We seek the pressure at which the mean nearest-neighbour distance of Ga4InP5 (R3m) reaches 2.354 Å within 0.001 Å, using calculations with PBEsol in Quantum ESPRESSO. Calculations are available only at 0, 0.5, 1 and 1.5 GPa.

The first run, at 0.5 GPa, gives 2.363 Å. As pressure usually brings the atoms closer together and the result so far is too high, the search moves to 1.5 GPa, giving 2.354 Å. This lies within tolerance, so the search stops after two runs.